## On the pressure required for a prescribed volume per atom of Zn2SeS (P3m1)

At which pressure does the volume per atom of Zn2SeS (P3m1) attain 21.01 Å³, within a tolerance of 0.06 Å³? This question is addressed by PBE calculations in the unnamed code. Calculations could be carried out only at 0, 1, 2 and 3 GPa.

The first run, at 1 GPa, gives 21.50 Å³. The current value is too high. As pressure lowers the volume per atom, the appropriate next setting is 2 GPa, for which the calculation returned 21.19 Å³.

From a linear estimate through the last two points, the target is expected near 2.6 GPa. We therefore run at 3 GPa, the closest available setting, and obtain 20.90 Å³. Results for the neighbouring settings 2 GPa and 3 GPa lie on either side of the target of 21.01 Å³, and neither is within the tolerance. The best available setting is thus 3 GPa, which gives 20.90 Å³. Interpolating linearly between the two results yields an estimate of about 2.6 GPa.